The aim here is to find the strain along [010] under uniaxial stress for which Na4AgBr2F3 (Immm) has a uniaxial stress of 0.419 GPa, within 0.090 GPa, using PBEsol calculations in the unnamed plane-wave code. Runs are limited to -2, -1, +1 and +2 %, and no intermediate settings are available.

Starting at -2 %, we obtain -1.000 GPa. So far the value is too low. It is known that more stretching needs more tensile stress. The search therefore moves to -1 %, which gives -0.474 GPa. A straight line through the last two runs reaches the target at about +0.7 %. The nearest available setting is +1 %, which gives 0.424 GPa. The target value is thus reached within the tolerance, and the search ends at this point.